The question is which of 11 crystals that contain sulfur has a formation energy of −1.42 eV/atom, within 0.05 eV/atom. I calculate the formation energy with r2SCAN+rVV10+SOC in the unnamed plane-wave code, one candidate at a time. Earlier calculations give the mean nearest-neighbour distance for each candidate, listed below.

| candidate | mean nearest-neighbour distance (Å) |
|---|---|
| Ga3InS4 (P3m1) | 2.3795 |
| MoS2 (P6_3/mmc) | 2.4035 |
| ReTeS (R3m) | 2.4949 |
| ZnSnS2 (P-6m2) | 2.4119 |
| BiSbTe2S (R3m) | 2.9318 |
| GaCuTeS (Cc) | 2.3610 |
| KMg2GaS4 (I-42m) | 2.4152 |
| LiMg2GaS4 (I-42m) | 2.3416 |
| GeBi2Te2S2 (Imm2) | 2.6509 |
| Mg2GaAuS4 (I-42m) | 2.3456 |
| InGe2BiS5 (P3m1) | 2.5995 |

Among crystals that contain sulfur, a larger mean nearest-neighbour distance mostly goes with a higher formation energy, according to earlier results. That guides which candidate I try.

I start with ZnSnS2, which gives −0.57 eV/atom. Too high, so I move to a smaller mean nearest-neighbour distance. LiMg2GaS4 has 2.3416 Å and comes out at −1.47 eV/atom. This meets the target −1.42 eV/atom within the tolerance, and the search ends with this crystal.